At what share of I replaced by Br does the volume per atom of Zn2PI (P3m1) come to 26.17 Å³, within 0.10 Å³? This is answered by calculations with r2SCAN, carried out in VASP. The settings covered by the runs are 0, 33.3, 66.7 and 100 %. No other settings can be checked with this data.

The search starts at 33.3 %, where the result is 25.56 Å³. This is too low. With one run it is not yet clear which way to go, so a second run is made at 66.7 %. It gives 24.83 Å³. The last two runs define a straight line that meets the target at about 5 %. The nearest setting available is 0 %, where the calculation gives 26.16 Å³. This is within the tolerance, and the search ends after three runs.

The table below lists all of the runs described above, in the order in which they were made.

```
share replaced (%)  volume per atom (Å³)
33.3                               25.56
66.7                               24.83
0                                  26.16
```